## IrO2 (rutile): biaxial strain in the (001) plane required for a target volume per atom

The biaxial strain in the (001) plane is sought at which IrO2 (rutile) has a volume per atom of 10.94 Å³, within 0.02 Å³, using calculations with PBEsol in VASP. Calculations are available only at 0, +0.8, +1.6 and +2.4 %.

The initial run at +1.6 % yields 10.83 Å³. It is known that stretching a crystal usually gives it more volume. As the current value is too low, the next run uses +2.4 % and gives 10.94 Å³. This falls within the tolerance, which concludes the search.